# Matching the volume per atom of Te (P3_221) to a goal through the biaxial strain in the (10-10) plane

We want to find the biaxial strain in the (10-10) plane at which Te (P3_221) has a volume per atom of 32.251 Å³, give or take 0.030 Å³. To find it, we run LDA calculations in CP2K 2026.2. The available settings are limited to -1, -0.5, 0, +0.5 and +1 %.

Starting at 0 %, the result is 32.114 Å³. Our current value is too low, and stretching a crystal usually gives it more volume. The search therefore moves to +0.5 %, which gives 32.246 Å³. The result is close enough to the target, so we are done after two runs.